The aim is to find the strain along [010] under uniaxial stress at which Co2RhIr (Cm) has a volume per atom of 12.241 Å³, within 0.010 Å³. Each run is a PBEsol calculation in GPAW. Only -2, -1, 0, +1 and +2 % are possible as settings for the runs.

The search starts at -2 %. The result is 12.026 Å³.
The current result is too low, and stretching a crystal usually gives it more volume. The search therefore continues with 0 %, which gives 12.154 Å³.
Drawing a straight line through the last two results puts the target near +1.4 %. The next run is at +1 %, the nearest setting available, and gives 12.216 Å³.
The target is still ahead in the same direction. The next run is at +2 %. It gives 12.276 Å³.
The search ends without a match. Between +1 % and +2 %, two adjacent settings, the result passes 12.241 Å³, yet neither lands within the tolerance. +1 % comes closest, giving 12.216 Å³. Interpolating linearly between them gives a setting of about +1.4 %.